Which of 10 crystals of four elements has a maximum zone-centre phonon frequency without LO shift of 375.7 cm⁻¹, within 20.0 cm⁻¹? To find out, the maximum zone-centre phonon frequency without LO shift was calculated for one candidate after another with MACE-MPA-0 in MACE. For each of the candidates, the mean nearest-neighbour distance is known from previous calculations. These values are given below.

```
candidate   structure  mean nearest-neighbour distance (Å)
CdHgPCl          Pmm2                                 2.53
ZrNbSiC           R3m                                 2.37
KScCo2O6       P4/mmm                                 2.01
AlGaIn2O6       P-6m2                                 1.98
Ta5NbV2S12       P321                                 2.43
SrCa2BiP       P4/mmm                                 2.93
AlCu2BC2        P-6m2                                 2.02
VAlCo2O6           R3                                 1.92
NaLaTi2Se6       Amm2                                 2.57
NaAgBrCl          R3m                                 2.86
```

For crystals of four elements, earlier results suggest that a larger mean nearest-neighbour distance usually goes with a lower maximum zone-centre phonon frequency without LO shift. This trend helped to decide which candidate to try next.

The calculation for AlGaIn2O6, the first candidate, gives 685.1 cm⁻¹. Since the result is too high, I moved to Ta5NbV2S12, whose mean nearest-neighbour distance is larger at 2.43 Å, and this gives 384.1 cm⁻¹. Since this is within the tolerance, the search ended here with the crystal that was being looked for, having needed two runs.